Finding the strain along [1-100] under uniaxial stress that gives GaN (wurtzite) a chosen mean nearest-neighbour distance

Using PBEsol+D3 in SIESTA 5.4.2, we look for the strain along [1-100] under uniaxial stress at which GaN (wurtzite) has a mean nearest-neighbour distance of 1.9516 Å, give or take 0.0010 Å. Calculations are available only at the following settings: -2.4, -1.2, 0, +1.2 and +2.4 %.

Our first setting is 0 %. The result is 1.9453 Å. The next run uses +2.4 %. It was chosen because the value so far is too low and because stretching a crystal usually moves its atoms apart. The result is 1.9521 Å. The result is within the tolerance, which ends the search.